# Screening crystals that contain indium by minimum optical phonon frequency

Our target is a minimum optical phonon frequency of 41.61 cm⁻¹, within 2.00 cm⁻¹, among 8 crystals that contain indium. The minimum optical phonon frequency is calculated one crystal at a time with revPBE+D3(BJ) in SIESTA.

For each candidate we already know the mean atomic mass, shown in the table below.

```
candidate  structure  mean atomic mass (u)
In3SbAsP        Imm2                 95.35
GaInN2           R3m                 53.14
In3SbP2         P3m1                 88.03
GaInAs2          R3m                 83.60
GaInSb2          R3m                107.02
InSe            C2/m                 96.90
GaInP2           R3m                 61.62
NaInSe2         R-3m                 73.94
```

Earlier results give a guide for crystals that contain indium: when the mean atomic mass is higher, the minimum optical phonon frequency is mostly lower.

1. The first candidate is GaInSb2, and its minimum optical phonon frequency comes out as 33.74 cm⁻¹.
2. Below the target, so we choose InSe, whose mean atomic mass of 96.90 u is lower, and obtain 40.21 cm⁻¹.

This crystal meets the target, and we stop after two runs.